Finding the biaxial strain in the (100) plane at which Ti2VCrC4 (C2/m) reaches a target mean nearest-neighbour distance

Calculations with r2SCAN in VASP 6.6.1 were used to determine the biaxial strain in the (100) plane at which Ti2VCrC4 (C2/m) attains a mean nearest-neighbour distance of 2.096 Å, within 0.002 Å. Only the settings -1.6, -0.8, 0, +0.8 and +1.6 % are accessible in the present set of runs.

A first calculation at -0.8 % results in 2.080 Å. At this stage the result was too low. It is known that stretching a crystal usually moves its atoms apart, so +0.8 % was chosen next, giving 2.096 Å. This lies within the tolerance, and the search for 2.096 Å ended after two runs.